There are 9 crystals that contain carbon to choose from. We want one with an elastic constant C11 of 229.24 GPa, give or take 10.00 GPa. Each candidate is calculated in turn with PET-OMat-S in UPET. For each candidate, the formation energy comes from earlier calculations. They are listed here.

```json
[
  {"candidate": "Ti2VCN2", "structure": "I4/mmm", "formation energy (eV/atom)": -1.3189},
  {"candidate": "Sc2Fe3Ru3C2", "structure": "P-4m2", "formation energy (eV/atom)": -0.2280},
  {"candidate": "Ti4ZnPbC2", "structure": "P-6m2", "formation energy (eV/atom)": -0.5856},
  {"candidate": "HfTi4CN4", "structure": "R3m", "formation energy (eV/atom)": -1.6109},
  {"candidate": "TaSiC2", "structure": "P6_3mc", "formation energy (eV/atom)": 0.0754},
  {"candidate": "ZrCr3CN3", "structure": "P3m1", "formation energy (eV/atom)": -0.4403},
  {"candidate": "Cd3Ge3B2C2", "structure": "P-6m2", "formation energy (eV/atom)": 0.8790},
  {"candidate": "HfSi3Ge2C2", "structure": "R3m", "formation energy (eV/atom)": 0.1124},
  {"candidate": "Hf2TaNbCN3", "structure": "P4mm", "formation energy (eV/atom)": -1.2360}
]
```

A rule of thumb guides the next pick. In earlier results for crystals that contain carbon, those with a higher formation energy mostly have a lower elastic constant C11.

We start with ZrCr3CN3. The result is 376.39 GPa. That is too high. So the next crystal should have a higher formation energy. We pick HfSi3Ge2C2, with 0.1124 eV/atom. It gives 190.66 GPa. Fitting a straight line to the last two results gives a formation energy of about -0.0024 eV/atom. So TaSiC2 is next, at 0.0754 eV/atom. Its result is 342.35 GPa. The search has not found the crystal it was after. Its formation energy should be between 0.0754 eV/atom and 0.1124 eV/atom, judging by the results so far and by the rule that steered the search. None of the candidates not yet tried lies there. The nearest result was for HfSi3Ge2C2, at 190.66 GPa.